We are looking among 12 crystals that contain antimony for one with a Young's modulus of 101.36 GPa, give or take 5.00 GPa. Each candidate is calculated separately with PBE in VASP 6.6.1. Earlier calculations give the mean nearest-neighbour distance of each candidate. The table below lists them.

| candidate | mean nearest-neighbour distance (Å) |
|---|---|
| Ga2In3Sb4As (R3m) | 2.70 |
| TaSbO4 (Cmmm) | 2.05 |
| Al2In3SbAs4 (R3m) | 2.60 |
| K4AgAuSb2 (C2/m) | 3.15 |
| TaSbO5 (Pm) | 1.94 |
| MnPtSb (half-Heusler) | 2.70 |
| Zr2Co2BiSb (R3m) | 2.63 |
| AlSb (wurtzite) | 2.70 |
| Al2GaInSb4 (I-42m) | 2.71 |
| Al2SbAs (Pmn2_1) | 2.53 |
| GaBSbP (R3m) | 2.16 |
| Al4SbAs3 (P-43m) | 2.52 |

In earlier results for crystals that contain antimony, the Young's modulus was mostly lower where the mean nearest-neighbour distance was larger. This tells us which candidate to try next. For Ga2In3Sb4As, the first candidate, the Young's modulus is 50.95 GPa. Too low. We move to a smaller mean nearest-neighbour distance and take Al4SbAs3, with 2.52 Å, which gives 91.02 GPa. That is too low, so the next pick has a smaller mean nearest-neighbour distance: GaBSbP, at 2.16 Å. It gives 148.20 GPa. So here is where the search ends. Going by the results so far and the rule we searched with, the crystal we want should have a mean nearest-neighbour distance between 2.16 Å and 2.52 Å. None of the untried candidates falls in that window. The closest we got was Al4SbAs3, at 91.02 GPa.